**Adjusting the strain along [1-100] under uniaxial stress to set the uniaxial stress of SiO2 (P6_422)**

This section asks which strain along [1-100] under uniaxial stress gives SiO2 (P6_422) a uniaxial stress of 1.8 GPa, within 0.2 GPa. Each run is a PET-OMAD-S calculation in UPET. The choice is restricted to the settings -1.5, -0.75, +0.75 and +1.5 %, since runs are possible at these values only.

We start at -0.75 %, which gives -0.9 GPa.

It is well established that more stretching needs more tensile stress. With the current value too low, the sensible next choice is +0.75 %, and it yields 0.9 GPa.

A linear estimate through the two most recent results points to about +1.50 %. At +1.5 %, the nearest setting available, we get 1.8 GPa.

This meets the tolerance, and the search ends here, having taken three runs in total.